Our task is to find, among 12 crystals of space group R3m, a crystal whose Fermi velocity is 5.305 ×10⁵ m/s, within 0.100 ×10⁵ m/s. Each candidate is calculated in turn with WC, using SIESTA. The crystal structures used here had been relaxed beforehand with r2SCAN. For every candidate the mean atomic mass is known beforehand, and we list it below.

```
candidate,mean atomic mass (u)
Ta2AlC,100.2
HfWSiC,100.6
TaSiC2,58.3
TaAlSiC,62.0
V2AlC,35.2
NbSiC2,36.3
GePb2C,124.8
TaNbSiC,78.5
TiMoCN,42.5
Nb2AlC,56.2
LaLuBiSb,161.2
Ti2AlC,33.7
```

Among crystals of space group R3m, a higher mean atomic mass has mostly gone together with a higher Fermi velocity in earlier results, and this guides our choice. Our first candidate, TaAlSiC, has a Fermi velocity of 6.416 ×10⁵ m/s. The value lies above the target. Moving to a lower mean atomic mass, we calculate Ti2AlC, whose mean atomic mass is 33.7 u, and get 4.005 ×10⁵ m/s. Joining the last two results by a straight line, we expect the target at a mean atomic mass near 49.0 u. The closest remaining candidate is TiMoCN (42.5 u), which gives 5.243 ×10⁵ m/s. TiMoCN meets the target with 5.243 ×10⁵ m/s, close enough to 5.305 ×10⁵ m/s, after three runs.